Searching films with (11-20) faces for a target electron affinity

Which of 15 films with (11-20) faces has an electron affinity of 2.926 eV, within 0.060 eV? The electron affinity is calculated with optB88-vdW in CP2K, one candidate at a time. The geometries used here were relaxed with PBE in an earlier step. From earlier calculations, the candidates have the following band gaps:

| candidate | crystal structure | film | band gap (eV) |
|---|---|---|---|
| Cu3AuSO(11-20) | R3m | 13.1 Å | 0.93 |
| AlGaIn2N4(11-20) | P3m1 | 8.4 Å | 0.73 |
| Sc3InN4(11-20) | R-3m | 6.5 Å | 1.01 |
| Al4GaSbAs4(11-20) | R3m | 6.2 Å | 0.30 |
| Ge4SnC(11-20) | P3m1 | 3.9 Å | 0.29 |
| Pb2SeS(11-20) | R-3m | 8.6 Å | 1.27 |
| AlGa4As5(11-20) | R3m | 6.1 Å | 0.40 |
| HfAlN2F(11-20) | P-6m2 | 10.0 Å | 0.44 |
| Al3Ga2SbAs4(11-20) | R3m | 4.1 Å | 1.69 |
| NaYS2(11-20) | R-3m | 4.0 Å | 3.02 |
| AlGaB2N4(11-20) | P3m1 | 4.3 Å | 1.50 |
| Ge2SnTeSe2(11-20) | P3m1 | 8.3 Å | 0.85 |
| SiGe3(11-20) | P3m1 | 6.0 Å, H-capped | 1.97 |
| Al3As2P(11-20) | P3m1 | 4.0 Å | 2.17 |
| TiSiC2(11-20) | P6_3mc | 6.4 Å | 0.71 |

Within films with (11-20) faces, earlier results indicate that the electron affinity is mostly smaller where the band gap is larger. This guides which candidate comes next.

1. First calculated is Ge4SnC(11-20): 4.385 eV.
2. Since the result lies above the target, Al3As2P(11-20) comes next, with a larger band gap of 2.17 eV. Its value is 3.887 eV.
3. The value exceeds the target, which points to a larger band gap. NaYS2(11-20), with 3.02 eV, gives 2.897 eV.

That matches the target of 2.926 eV, so this is the crystal sought. The search ends after three runs.